The task is to find the pressure at which WGeO5 (I4mm) has a minimum direct gap of 2.458 eV, allowing a deviation of 0.020 eV. To do so, we perform calculations with PBE in CP2K 2026.2. The calculations can be carried out only at the following settings: 0, 1.5, 3, 4.5 and 6 GPa.

Our starting point is 0 GPa, which gives 2.057 eV. With the first run at an end of the range and its result too low, the remaining candidates lie on one side. 1.5 GPa is run next and gives 2.163 eV. Assuming a straight line through the two most recent points, we expect the target at about 5.7 GPa. The run at 6 GPa, the nearest available setting, gives 2.450 eV. This is within the tolerance of the target, so the search ends here after three runs.